This section records a search for the biaxial strain in the (0001) plane that brings the strain normal to the plane of ScGaN2 (P3m1) to 3.40 %, with a tolerance of 0.40 %. All runs use PBEsol in VASP. Calculations are available only at the following settings: -3, -1.5, +1.5 and +3 %.

At +1.5 %, the first run yields -1.97 %. It is known that a crystal that is stretched in a plane usually gets thinner across it. With the current value too low, the next run therefore uses -3 % and returns 3.22 %. This is within the tolerance, and the search ends after two runs.